### Finding the biaxial strain in the (100) plane that sets the in-plane stress of YTaO4 (P2/c)

For YTaO4 (P2/c), the biaxial strain in the (100) plane is changed until the in-plane stress is 5.5 GPa, within 0.7 GPa. All runs are done with MACE-MPA-0 in MACE. Only the values -3, -1.5, +1.5 and +3 % can be sampled in the calculations.

The starting point is −1.5 %. It gives −3.8 GPa.

The value so far is too low. We know that more stretching needs more tensile stress. The next run therefore used +3 %. It gave 5.0 GPa. This result lies close enough to the target of 5.5 GPa. The search stops after two runs.